# Biaxial strain in the (100) plane required for a target maximum zone-centre phonon frequency without LO shift of SiGe3 (P-4m2)

Target: a maximum zone-centre phonon frequency without LO shift of 413.99 cm⁻¹ for SiGe3 (P-4m2), within 1.00 cm⁻¹, set by biaxial strain in the (100) plane. Runs use PBEsol in the unnamed plane-wave code. The accessible settings are limited to -3, -2, -1 and 0 %.

The first run, at 0 %, gives 392.48 cm⁻¹. With the first run at an extreme setting giving too low a value, the search can continue on one side only. It continues with -1 %, which gives 398.61 cm⁻¹. A straight line through the last two runs reaches the target at about -3.5 %. The nearest available setting, -3 %, gives 413.74 cm⁻¹. The result is within the tolerance, so the search stops here, after three runs.